The task is to find the biaxial strain in the (111) plane at which HgSe (zinc blende) has an in-plane stress of -1.80 GPa, to within 0.20 GPa. The calculations use r2SCAN in the unnamed code. Our choice is restricted to -2.4, -1.2, +1.2 and +2.4 %, because these are the only settings at which a run can be done.

Our first calculation is at +1.2 %. It gives 0.96 GPa. The value so far is too high. Since more stretching needs more tensile stress, the next run uses -1.2 %, which gives -0.96 GPa.

The linear estimate from the two latest results is about -2.2 %. The closest setting to that is -2.4 %, which gives -1.91 GPa. This is close enough to -1.80 GPa, so the search is complete after three runs.